Aim: to find which of 15 crystals of space group R3 has a band gap of 0.6 eV, within 0.1 eV. The band gap is calculated with PBEsol in SIESTA 5.4.2, one candidate at a time. The candidates with their known mean atomic mass are as follows.

| candidate | mean atomic mass (u) |
|---|---|
| NaLiNb2Se6 | 68.96 |
| SnAsPS6 | 46.33 |
| Sc3InO6 | 34.57 |
| LiZr2BiO6 | 49.44 |
| LiHf2BiO6 | 66.89 |
| Mg2Zn3CdO6 | 37.76 |
| Cd2SiSnO6 | 46.76 |
| Pt4Bi7Sb | 197.08 |
| Nb2V3WC3 | 62.06 |
| Fe2RuBiO6 | 51.77 |
| GaIn2BiO6 | 60.43 |
| NaLiNb2S6 | 40.81 |
| Mg2SiSnO6 | 29.14 |
| Li7BiO6 | 25.25 |
| Cd6TeSe5 | 99.74 |

The choice is guided by earlier results for crystals of space group R3: in most of them, a higher mean atomic mass is accompanied by a smaller band gap. The search starts with LiZr2BiO6, which gives 2.9 eV. This is too high, so a crystal with a higher mean atomic mass is taken next: Cd6TeSe5, with 99.74 u. It gives 0.6 eV. That identifies the crystal in question, and the search stops here.